Which of 8 crystals that contain rubidium has a formation energy of -0.44 eV/atom, within 0.09 eV/atom? To answer this, candidates are calculated one after another with r2SCAN in the unnamed plane-wave code.

The mean atomic mass is already known for each candidate and is listed in the table below.

| candidate | mean atomic mass (u) |
|---|---|
| Rb3NbO8 (I-42m) | 39.8 |
| Rb3K3Bi2 (P-6m2) | 99.0 |
| RbGaTe2 (P6_3/mmc) | 102.6 |
| Rb2SnCl6 (Fm-3m) | 55.8 |
| Rb2PbO3 (Cmcm) | 71.0 |
| Rb5KF6 (C2/m) | 48.4 |
| RbSbF6 (R-3) | 40.2 |
| RbYTe2 (P6_3/mmc) | 107.4 |

The next candidate was chosen using a trend from earlier results for crystals that contain rubidium: a higher mean atomic mass mostly goes with a higher formation energy.

Starting with Rb3NbO8, the calculated formation energy is -1.53 eV/atom. The value lies below the target. The next candidate, Rb2PbO3, has a higher mean atomic mass of 71.0 u and gives -1.35 eV/atom. Because this is too low, we move to a higher mean atomic mass and calculate Rb3K3Bi2, whose mean atomic mass is 99.0 u. This gives -0.49 eV/atom. This crystal is therefore the one the search was looking for.